**Finding the biaxial strain in the (001) plane that gives WMoSe2S2 (Pm) a chosen in-plane stress**

In this search, the setting that changes is the biaxial strain in the (001) plane, and the goal is an in-plane stress of 5.390 GPa for WMoSe2S2 (Pm), within 0.600 GPa. All runs use rev-vdW-DF2 in VASP. It helps to keep in mind that the calculations cover just -3, -1.5, +1.5 and +3 %, and nothing beyond these settings.

The first run, at -3 %, gives -8.217 GPa. It is known that more stretching needs more tensile stress. Because the result obtained so far is too low, the next run uses -1.5 %, and it yields -3.889 GPa.

A linear estimate from the last two runs puts the target near +1.7 %. The nearest setting we can use is +1.5 %, and it yields 3.504 GPa. Continuing in the same direction, to +3 %, gives 6.652 GPa, since the previous step had not gone far enough. The target of 5.390 GPa lies between the results for +1.5 % and +3 %, two neighbouring settings, but neither of them comes within the tolerance. The closer of the two is +3 %, with 6.652 GPa. A straight line drawn between the two results would reach the target at about +2.4 %.